## The volume per atom of crystals that contain arsenic and a search for a chosen value

Among 13 crystals that contain arsenic, I searched for the one whose volume per atom is 34.1 Å³, with a tolerance of 0.6 Å³. I calculated the volume per atom for each candidate in turn using PET-OMAD-S in UPET. The table below lists the mean atomic mass of each candidate, which was already known.

```
candidate	mean atomic mass (u)
In3Sb2As (Imm2)	110.5
TaNb2MoAs4 (Pmm2)	95.3
Y2GaInAs4 (P4/mmm)	82.8
Ga5InAs5N (P3m1)	71.0
GaIn5As2P4 (P1)	76.5
GaIn5As6 (P3m1)	91.1
Al2InAsP2 (Cm)	50.9
ZnGeAs2 (Aem2)	72.0
In8Sb7As (Fmm2)	115.4
AlGa2InAs3P (Pm)	67.1
Ca2In2SbAs (Pm)	84.4
In3BSb2As2 (Amm2)	93.6
TaNb2VAs2P2 (Pmn2_1)	78.7
```

Among crystals that contain arsenic, a higher mean atomic mass mostly goes with a larger volume per atom, according to earlier results. This helped me decide which candidate to try.

I started with TaNb2VAs2P2, which gave 15.7 Å³.

Because the result was too low, I looked for a higher mean atomic mass and chose In8Sb7As at 115.4 u. I got 33.8 Å³.

This crystal matches the target of 34.1 Å³ within the tolerance, which ended my search.